# Which of the crystals that contain zirconium has the wanted formation energy

Among 12 crystals that contain zirconium, we look for one with a formation energy within 0.1000 eV/atom of −0.5656 eV/atom. Calculations with PBE in CP2K are run for one candidate at a time. From earlier calculations we know the mean nearest-neighbour distance of each candidate. These values are collected below.

| candidate | structure | mean nearest-neighbour distance (Å) |
|---|---|---|
| ZrTi3O8 | I-42m | 1.9085 |
| Zr2SO | P-6m2 | 2.4697 |
| Zr2HfTiSe8 | I-42m | 2.5942 |
| Sr2ZrPbO6 | P4/mmm | 2.2774 |
| SrZr3Pb2O9 | Amm2 | 2.1365 |
| ZrMoSi2Ge2 | Amm2 | 2.7505 |
| Zr3Ti5Si8 | Pmm2 | 2.6532 |
| ZrHfO4 | P-42_1m | 2.0911 |
| ZrHfO4 | I4_1/a | 2.0511 |
| ZrTi2WN4 | P-3m1 | 2.1751 |
| Zr3NbC4 | R-3m | 2.3077 |
| ScZrPt4 | F-43m | 2.8103 |

The choice is guided by earlier results for crystals that contain zirconium, in which a larger mean nearest-neighbour distance mostly comes with a higher formation energy. We begin with ZrMoSi2Ge2. Its formation energy comes out as −0.2400 eV/atom. Too high. A smaller mean nearest-neighbour distance should help, so the next candidate is Zr3Ti5Si8, with a mean nearest-neighbour distance of 2.6532 Å. It gives −0.5229 eV/atom. This crystal meets the target of −0.5656 eV/atom within the tolerance, so it is the one we wanted.